MgZn2CdS4 (P3m1): finding the thickness of a film with (11-20) faces that gives the wanted minimum direct gap

At what thickness of a film with (11-20) faces does the minimum direct gap of MgZn2CdS4 (P3m1) reach 2.711 eV, within 0.030 eV? We answer this with PBE calculations in SIESTA. The crystal structures were relaxed beforehand with a different method, PBEsol. Keep the available settings in mind. They are 3.9, 5.9, 7.8 and 9.8 Å, and nothing in between.

Our first setting is 3.9 Å. It gives 3.275 eV.

The first run sat at one end of the settings, and the value was too high. There is nowhere to go but the other way. So the next run uses 5.9 Å, which gives 2.949 eV.

We moved in the right direction but fell short. So we go on to 7.8 Å. It gives 2.847 eV.

The value moved toward the target, but not all the way. The next setting is 9.8 Å, further on. There we get 2.714 eV.

Good, that is within the tolerance. No more runs are needed.